Selecting crystals that contain copper by their density

Calculations with r2SCAN in VASP were used to find which of 10 crystals that contain copper has a density of 8.5 g/cm³, within 0.2 g/cm³. We calculated one candidate at a time.

The mean atomic mass of each candidate is already known and is listed below.

| candidate | structure | mean atomic mass (u) |
|---|---|---|
| LiCu7O4 | C2/m | 42.98 |
| Mg2CuGeO4 | Cm | 31.10 |
| CuAg3Au2Sn6 | R-3 | 124.45 |
| Al3Cu | Cmmm | 36.12 |
| InCu3 | Cu3Au type | 76.36 |
| TiCu6Mo | Pmm2 | 65.64 |
| CoNiCuPd | Pmm2 | 71.90 |
| ZnCuO2 | P4/mmm | 40.23 |
| Cu3AgSe2 | R-3m | 76.08 |
| Cu3Ge | Pmmn | 65.82 |

In earlier results for crystals that contain copper, crystals whose mean atomic mass is higher mostly have a higher density. We rely on this trend when selecting candidates. The first calculation, for ZnCuO2, gave 7.0 g/cm³. The value was too low. The next candidate, TiCu6Mo, has a higher mean atomic mass of 65.64 u, and it gave 8.6 g/cm³. It is therefore the crystal that was looked for. The search required two runs.